This section describes a search among 15 films that contain gallium for a surface energy of 0.30 J/m², with a tolerance of 0.04 J/m². Calculations are performed with LDA in the unnamed plane-wave code, one candidate at a time. Below, each candidate is listed with its mean nearest-neighbour distance from earlier calculations.

```
candidate          crystal structure    film  mean nearest-neighbour distance (Å)
Ga5AsP2N2(11-20)                 R3m   7.2 Å                                2.067
Al2GaInN4(100)                   I-4   9.0 Å                                1.853
Ga3AsP2(11-20)                  P3m1   5.8 Å                                2.335
GaIn3Te4(100)                  I-42m  16.4 Å                                2.832
AlGaBiAs(11-20)                  R3m   6.3 Å                                2.510
Al7Ga(11-20)                    R-3m   6.9 Å                                2.736
GaCuO2(10-10)               P6_3/mmc  12.7 Å                                1.846
GaAlP2(11-20)                   P3m1   9.6 Å                                2.313
Al2GaP3(11-20)                  P3m1   7.7 Å                                2.315
GaSb(110)                zinc blende   4.3 Å                                2.575
Ga2BiAs(11-20)                   R3m   6.3 Å                                2.502
GaInSbAs(11-20)                  R3m   4.3 Å                                2.495
Ga2O3(001)                      C2/m  11.2 Å                                1.829
Al2Ga2As3P(11-20)                R3m   3.9 Å                                2.337
Ga2AsP(11-20)                    R3m   5.8 Å                                2.344
```

Earlier results for films that contain gallium show that those with a larger mean nearest-neighbour distance mostly have a lower surface energy. This is used to guide the choice of candidates.

The calculation of Ga3AsP2(11-20) is carried out first and gives 0.97 J/m².

A larger mean nearest-neighbour distance is sought in the next candidate because the last result lies above the target. This leads to Al7Ga(11-20), with 2.736 Å, which gives 1.06 J/m².

Contrary to expectation, Al7Ga(11-20) gives a value further from the target. This indicates that the mean nearest-neighbour distance is not all that counts, and further candidates are considered. A larger mean nearest-neighbour distance is sought in the next candidate because the last result lies above the target. This leads to GaIn3Te4(100), with 2.832 Å, which gives 0.28 J/m².

The target is thereby met within the tolerance, and this crystal is taken as the one looked for.